At which pressure does the volume per atom of NbCl3O (P4_2/mnm) reach 19.02 Å³, within 0.10 Å³? We answer this with calculations using PET-OMAD-S+D3(BJ) in UPET. For this question, the runs are limited to 0, 1.5, 3 and 4.5 GPa. Other settings cannot be computed here.

For a start, we try 0 GPa, which gives 21.46 Å³.

The value so far is too high. Since pressure lowers the volume per atom, the next run uses 1.5 GPa, and it gives 20.07 Å³.

The linear estimate from the last two runs is about 2.6 GPa. The closest setting we can use is 3 GPa, which gives 19.25 Å³.

Good direction, but not enough. We try 4.5 GPa, further on, which gives 18.63 Å³.

The settings 3 GPa and 4.5 GPa are neighbours, and the target of 19.02 Å³ lies between their results, but neither result is within the tolerance. The closest is 3 GPa, with 19.25 Å³. A straight line between the two results reaches the target at about 3.6 GPa.